# The volume per atom of crystals that contain molybdenum: a targeted search

This page records a search among 14 crystals that contain molybdenum for a volume per atom of 26.480 Å³ (tolerance 0.500 Å³). Each candidate was calculated individually with MACE-MPA-0 as implemented in MACE. For every candidate, the mean atomic mass is known beforehand and given below.

```
candidate,mean atomic mass (u)
CaZrMoO6 (P312),35.92
TiMo3C3N (P3m1),48.22
CrMoB4 (R-3m),31.86
ZrMoCN (R3m),53.30
TiCo2MoSi2 (Pmn2_1),52.98
VMoGe3As (Cm),73.28
TiMoN2 (Pmm2),42.96
Rb2MoO4 (C2/m),47.27
Fe3Mo3Sn2 (Amm2),86.60
Ru3Mo2 (P3m1),99.02
La2MoSbSe2 (P-4m2),108.91
TiNb3Ru5Mo (Pm),92.79
WMo4C5 (Amm2),62.77
ZrMoN2 (P-3m1),53.80
```

Earlier results for crystals that contain molybdenum show that those with a higher mean atomic mass mostly have a larger volume per atom. This tendency guides the choice of the next candidate.

The value obtained for TiNb3Ru5Mo, the starting candidate, is 15.519 Å³. The value lies below the target. La2MoSbSe2, whose mean atomic mass is higher at 108.91 u, is therefore calculated next and gives 26.684 Å³. This is the crystal that was looked for, and the search concludes after two runs.